Question: at which share of Ir replaced by Co does the density of Ga3Ir (P4_2/mnm) reach 9.02 g/cm³, within 0.09 g/cm³? Calculations with MACE-MPA-0 in MACE are used to answer it. Only the following settings can be checked: 0, 25, 50, 75 and 100 %.

First, at 25 %: 8.77 g/cm³. The result falls short of the target, and a single run cannot tell which way to move. At 50 %, the second run gives 8.27 g/cm³. Reversing direction to 0 % yields 9.23 g/cm³. Between 0 % and 25 %, which are adjacent settings, the results straddle the target of 9.02 g/cm³. Neither falls within tolerance, so the search stops with no setting found. 0 % comes closest with 9.23 g/cm³, and a straight line between the two results gives roughly 11 %.